Runs with PBE in VASP are used to find a crystal with a band gap of 2.41 eV, within 0.10 eV. There are 12 crystals of space group R3 to choose from, and they are calculated one at a time.

The following table gives the mean nearest-neighbour distance of each candidate. The values come from earlier calculations.

\begin{tabular}{lr}
\hline
candidate & mean nearest-neighbour distance (Å) \\
\hline
Fe4TeS7 & 2.2598 \\
Cd2SiGeO6 & 1.9143 \\
Co3IrSi3Ge & 2.3605 \\
ScGa2BiO6 & 2.0218 \\
AlBiO3 & 2.0399 \\
Zn2GePbO6 & 1.9835 \\
Al2GaN3 & 1.9123 \\
Sc3GaO6 & 2.0285 \\
In6AsP5 & 2.5861 \\
Be4CdAu3 & 2.4575 \\
LiNb2HO6 & 1.7487 \\
AlGa2As3 & 2.4834 \\
\hline
\end{tabular}

The choice of candidates is guided by earlier results. For crystals of space group R3, those with a larger mean nearest-neighbour distance mostly have a smaller band gap.

The search starts with Be4CdAu3. The result is 0.00 eV.

This result is too low. A crystal with a smaller mean nearest-neighbour distance is therefore next. This is Sc3GaO6, with a mean nearest-neighbour distance of 2.0285 Å. It gives 4.22 eV.

By a straight line through the last two points, the target lies near a mean nearest-neighbour distance of 2.2125 Å. Of the candidates left, Fe4TeS7 is closest, with 2.2598 Å. It yields 0.19 eV.

The last two results define a straight line. It reaches the target at a mean nearest-neighbour distance of about 2.1324 Å. AlBiO3 is nearest among those left, at 2.0399 Å, and it gives 2.41 eV.

The target of 2.41 eV is reached within the tolerance. This crystal is the answer, found after four runs.